**Setting the thickness of a film with (110) faces to match a wanted electron affinity for InAs (zinc blende)**

The question here is at which thickness of a film with (110) faces the electron affinity of InAs (zinc blende) reaches 4.33 eV, within 0.04 eV. We answer it with PBEsol calculations in Quantum ESPRESSO 7.5. The settings available for a run are 4.3, 8.6, 12.9 and 17.2 Å, and nothing in between.

We start at 4.3 Å and get 3.60 eV. With the first run at the end of the range already too low, every remaining candidate lies on one side. The workflow picks 12.9 Å and obtains 4.32 eV. This is within the tolerance of the target, so the search stops here.